### Finding the biaxial strain in the (0001) plane that gives GaInSb2 (R3m) a target mean nearest-neighbour distance

At which biaxial strain in the (0001) plane does the mean nearest-neighbour distance of GaInSb2 (R3m) reach 2.727 Å, within 0.001 Å? We answer this with a series of PET-OMat-S calculations in UPET 0.3.1. Because the runs could be performed only at -1.5, -0.75, 0, +0.75 and +1.5 %, the search for the wanted value is restricted to these settings.

Starting at 0 %, the calculation returns 2.741 Å. The value so far was too high. Because stretching a crystal usually moves its atoms apart, the next run used -1.5 %, which gave 2.727 Å. This lies within the tolerance, so the search ends here.